### Finding the biaxial strain in the (0001) plane that gives ZnS (R3m) a chosen density

The aim is to find the biaxial strain in the (0001) plane that brings the density of ZnS (R3m) to 4.03 g/cm³, to within 0.01 g/cm³. Each run is a calculation with r2SCAN in the unnamed code. Calculations are available only at -0.8, 0, +0.8 and +1.6 %.

The calculation at 0 %, the first in the series, gives 4.13 g/cm³. So far the value is too high. It is known that stretching a crystal usually lowers its density, and this points to +0.8 % as the next setting. The calculation there gives 4.09 g/cm³. A linear estimate from the two latest runs gives about +2.00 %. Running at +1.6 %, the closest available setting, yields 4.04 g/cm³. The result is within the tolerance, and with that the search is complete after three runs.